**The strain along [010] under uniaxial stress required for a chosen Fermi velocity in AlCuAgPt (Pmmm)**

The problem is to find the strain along [010] under uniaxial stress at which the Fermi velocity of AlCuAgPt (Pmmm) reaches 7.400 ×10⁵ m/s, within 0.008 ×10⁵ m/s. Calculations with optB88-vdW in VASP are used to answer it. Runs may be carried out at -1.6, -0.8, 0, +0.8 and +1.6 %, and at no other settings.

At 0 %, the initial run gives 7.340 ×10⁵ m/s. The value falls short of the target, but one run does not tell us which way to proceed. We therefore try +0.8 %, which gives 7.371 ×10⁵ m/s. From a linear estimate based on the last two runs, the target should be reached at about +1.55 %. The run at +1.6 %, the nearest possible setting, gives 7.396 ×10⁵ m/s. The result therefore meets the target within the tolerance. In total, three runs were needed.